Adjusting number of layers to set the minimum direct gap of WSeS (P-3m1)

For WSeS (P-3m1), the number of layers giving a minimum direct gap of 1.738 eV, within 0.005 eV, was sought. The runs used PBE+D3(BJ) in VASP. Runs were available for 1, 2, 3 and 4 layers, and only for these.

A first run was made at 1 layer. It gave 1.814 eV. The value from the first run was too high. That run had used an extreme setting, so all remaining settings lay on one side of it, and 3 layers came next, giving 1.736 eV. The result lay within the tolerance of the target, so no further runs were made.